The density of Cu2HgSnSe4 (I-42m) is to be brought to 5.42 g/cm³, within 0.04 g/cm³, by varying the share of Se replaced by S. Each run is a MACE-MPA-0 calculation in MACE 0.3.16. Only the settings 0, 25, 50, 75 and 100 % are available for runs.

At 25 % the first run gives 6.04 g/cm³. The value is above the target, but one run cannot show the direction. At 50 % the result is 5.86 g/cm³.

Not far enough yet. At 75 %, further in the same direction, the result is 5.65 g/cm³. Right direction, too short a step. Going further, to 100 %, gives 5.43 g/cm³. The target 5.42 g/cm³ is met within the tolerance, and the search ends.